**A screen of crystals of space group P3m1 by maximum atomic spin moment**

The candidates are 10 crystals of space group P3m1, and the target is a maximum atomic spin moment of 1.0 μB, within 0.1 μB. Calculations with PBE+D3(BJ) in GPAW treat them one at a time. The table below lists the mean nearest-neighbour distance of every candidate, taken from earlier calculations.

| candidate | mean nearest-neighbour distance (Å) |
|---|---|
| TiVSeS3 | 2.4076 |
| VSnTe4 | 2.8285 |
| VSnSe4 | 2.6099 |
| Ti3VSe3S5 | 2.4382 |
| Nb2ReWS8 | 2.4285 |
| Ti2VMoS8 | 2.3979 |
| VSnS4 | 2.4701 |
| VW3Se3S5 | 2.4239 |
| Nb3VTe4Se4 | 2.6594 |
| Ti2VSe4S2 | 2.4622 |

Among crystals of space group P3m1, a larger mean nearest-neighbour distance mostly goes with a larger maximum atomic spin moment, according to earlier results. The search uses this trend to pick the next candidate.

For VW3Se3S5, the first candidate, the result is 0.7 μB. A value that is too low calls for a larger mean nearest-neighbour distance, so VSnSe4, whose mean nearest-neighbour distance is 2.6099 Å, is calculated next, giving 1.3 μB. A straight line through the last two results puts the target at a mean nearest-neighbour distance of about 2.5169 Å. Of the remaining candidates, VSnS4 comes nearest with 2.4701 Å and gives 1.1 μB. This is the crystal sought, and the search ends.